RbZn4As3 (P4/mmm): matching a target density by adjusting the biaxial strain in the (001) plane

Our aim is a density of 5.094 g/cm³ for RbZn4As3 (P4/mmm), within 0.007 g/cm³. The setting to vary is the biaxial strain in the (001) plane, and each run is a PET-OMat-S calculation in UPET 0.3.1. Runs can be done at -1.5, -0.75, 0, +0.75 and +1.5 %, but not at any setting in between or beyond.

We start at -1.5 % and get 5.112 g/cm³. Physics helps here: stretching a crystal usually lowers its density. As the current value is too high, we move to 0 %. The result is 5.054 g/cm³. From a straight line through the two latest results, the target should be reached at about -1.03 %. Running at -0.75 %, the nearest option, gives 5.095 g/cm³. This lies within the tolerance, and we stop here after three runs.